Calculations with PBE+D3(BJ), performed in the unnamed code, are used to locate the number of layers at which GaInSe2 (C2/m) has a band gap of 0.95 eV, within 0.02 eV. Calculations are available only at the following settings: 1, 2, 3 and 4 layers.

The first run, at 2 layers, gives 1.10 eV.

This is too high, and a single run does not show which way to go, so a second run is made at 3 layers. It gives 0.96 eV. This meets the target within the tolerance, and two runs were needed in all.